For NiSi2 (fluorite), the aim is a change in volume per atom of -3.447 %, within 0.200 %. The pressure is varied, and each setting is calculated with LDA in VASP. No settings other than 2, 4, 6 and 8 GPa can be run.

At 4 GPa, the first calculation gives -2.290 %.

Since the value is too high and one run gives no trend, a further run follows at 8 GPa. It gives -4.321 %.

Fitting a straight line through the last two runs suggests about 6.3 GPa. At 6 GPa, the nearest available setting, the value is -3.336 %.

The target of -3.447 % is thus met within the tolerance. The search ends after three runs.

Table 1 gathers the runs described in this section. Each row corresponds to one run, in the order performed.

```
pressure (GPa),change in volume (%)
4,-2.290
8,-4.321
6,-3.336
```